Setting the biaxial strain in the (0001) plane to reach a wanted density for ScAlN2 (P3m1)

In this exercise we ask at which biaxial strain in the (0001) plane the density of ScAlN2 (P3m1) reaches 3.270 g/cm³, within 0.003 g/cm³. We answer it with PBE calculations in CP2K 2026.2. Keep in mind that results can be obtained for -3, -1.5, 0, +1.5 and +3 % only, so those are the settings we can check.

At -3 %, the first calculation gives 3.404 g/cm³.

So far the result is too high. Here it helps that stretching a crystal usually lowers its density. Following that, we move to 0 %, which gives 3.305 g/cm³.

A straight line through the last two runs reaches the target at about +1.1 %. The nearest available setting is +1.5 %, and it gives 3.276 g/cm³.

The direction was right, so we continue further, to +3 %. The result is 3.269 g/cm³.

This meets the target of 3.270 g/cm³ within the tolerance, which took four runs in all.